# Identification of a crystal with a target Debye temperature among crystals of space group R-3m

Calculations with MACE-MPA-0 in MACE 0.3.16 are used to search 11 crystals of space group R-3m for one with a Debye temperature of 391 K, within 20 K. Only one candidate is calculated at a time.

Earlier calculations give the volume per atom of the candidates, which is tabulated below.

| candidate | volume per atom (Å³) |
|---|---|
| Mg3ZnGe2O8 | 10.611 |
| ZnSnSe2 | 23.348 |
| KDyTe2 | 36.185 |
| Mg3ZnO4 | 9.775 |
| Li2NbFe3O8 | 11.576 |
| CoNiRu2 | 12.583 |
| MnCoS2 | 14.849 |
| TiMo3 | 15.870 |
| Ag2ICl | 25.604 |
| CaZrSb2 | 28.269 |
| Ga3In2N5 | 10.981 |

Earlier results for crystals of space group R-3m show that those with a larger volume per atom mostly have a lower Debye temperature. This is used to guide the choice of the next candidate.

A first calculation is made for ZnSnSe2, giving 197 K. Since the result falls short of the target, the next candidate should have a smaller volume per atom. MnCoS2 is chosen (14.849 Å³), and 358 K is obtained. If the last two results are joined by a straight line, the target corresponds to a volume per atom of roughly 13.107 Å³. Among those not yet calculated, CoNiRu2 (12.583 Å³) is nearest, and the result is 497 K. On the basis of the results obtained and the rule used to guide the search, the required crystal is expected to have a volume per atom between 12.583 Å³ and 14.849 Å³. None of the candidates not yet calculated falls within this interval. The closest value found is that of MnCoS2, 358 K, and the search is therefore ended after three runs.